The goal is a crystal with an electron affinity of 3.454 eV. A deviation of up to 0.100 eV is accepted. There are 14 films that contain oxygen to choose from. We calculate them one by one with LDA in CP2K 2026.2. A separate relaxation with r2SCAN gave the crystal structures used here. The band gap of each candidate is known from earlier calculations. The values are listed below.

| candidate | crystal structure | film | band gap (eV) |
|---|---|---|---|
| CaTiO3(001) | Pnma | 5.3 Å | 2.9 |
| NaIO4(001) | I4_1/a | 8.5 Å | 2.5 |
| GeO2(001) | rutile | 4.3 Å | 0.5 |
| GaAgO2(11-20) | R-3m | 4.5 Å | 0.8 |
| TiGeO4(100) | P-42_1m | 4.6 Å | 2.9 |
| ScOF(010) | P2_1/c | 7.7 Å | 2.9 |
| MgZnO2(010) | Cm | 4.9 Å | 2.0 |
| La2ZnNiO6(11-20) | R-3 | 8.2 Å | 0.4 |
| ZnSnO3(0001) | R-3 | 14.0 Å | 1.7 |
| ScInO3(0001) | R-3 | 19.1 Å | 2.9 |
| LaCuSO(100) | P4/nmm | 7.9 Å | 1.7 |
| ScGaO3(001) | Pnma | 10.0 Å | 2.8 |
| MgTiO3(0001) | R-3 | 13.9 Å | 3.5 |
| TiO2(001) | C2/m | 18.8 Å | 2.4 |

Earlier work on films that contain oxygen shows a trend. A larger band gap mostly comes with a smaller electron affinity. The next candidate is chosen with this in mind.

MgZnO2(010) is calculated first. It gives 3.850 eV. This is too high. So a crystal with a larger band gap is next: TiO2(001), with a band gap of 2.4 eV. It gives 4.829 eV. For TiO2(001), the value moved away from the target, contrary to the rule of thumb. The band gap alone does not decide the result. We continue. Since the result is too high, MgTiO3(0001) comes next. Its band gap of 3.5 eV is larger. The calculation gives 2.480 eV. This lies below the target. We therefore try CaTiO3(001), whose band gap is smaller, at 2.9 eV. Its result is 3.389 eV. This meets the target of 3.454 eV, so the search ends here.